The aim here is to find the biaxial strain in the (001) plane at which WMoS4 (Pm) has a density of 6.47 g/cm³ to within 0.01 g/cm³. We address this with GFN1-xTB in tblite. Runs are available at -1, -0.5, 0, +0.5 and +1 % and at no other settings.

Beginning at -1 %, we find 6.68 g/cm³. The value so far is too high. Since stretching a crystal usually lowers its density, the next run moved to -0.5 %, which gave 6.63 g/cm³. A straight line through the last two runs reaches the target at about +1.10 %. The nearest available setting is +1 %, which gives 6.47 g/cm³. This meets the target of 6.47 g/cm³ within the tolerance, which concludes the search.